We look for a crystal with a mean nearest-neighbour distance of 2.7099 Å, allowing 0.0300 Å, among 14 crystals that contain silver. One candidate at a time is calculated with PET-OMat-S in UPET 0.3.1. For all candidates the mean atomic mass is known beforehand. The table below gives it.

```
candidate	structure	mean atomic mass (u)
GaAgO2	P6_3/mmc	52.4
NiCu4AgBi2	Pm	104.8
Ag3Ir	Pnnm	129.0
CdAg2SnTe2Se2	Fmm2	107.5
Cu3Ag3SnBi	Pmm2	105.2
Mg2GaAgS4	I-42m	44.3
AgCl	rock salt	71.7
ScTi2AgO6	I-42m	34.5
TmCo3Ag2	P6/mmm	93.6
AlAgTe2	P-42_1m	97.5
Al2Co2Ag	R-3m	55.9
Ag4TeS5	I4/m	71.9
CoAg2Sn	Pm	98.3
NiAg2Au4Pt	P4/mmm	157.2
```

To choose among the candidates, we use what earlier results for crystals that contain silver show: a higher mean atomic mass mostly comes with a larger mean nearest-neighbour distance. For NiAg2Au4Pt, the first candidate, the calculated mean nearest-neighbour distance is 2.7855 Å. Since the result lies above the target, we turn to a crystal with a lower mean atomic mass. This is Ag3Ir, at 129.0 u, and it gives 2.7600 Å. A straight line through the last two results puts the target at a mean atomic mass of about 73.6 u. Of the candidates left, Ag4TeS5 comes nearest (71.9 u), and it gives 2.6044 Å. A linear estimate from the last two results places the target near a mean atomic mass of 110.6 u. The closest remaining candidate is CdAg2SnTe2Se2, at 107.5 u. It gives 2.6965 Å. The search ends with CdAg2SnTe2Se2, whose value of 2.6965 Å meets the target of 2.7099 Å. It took four runs.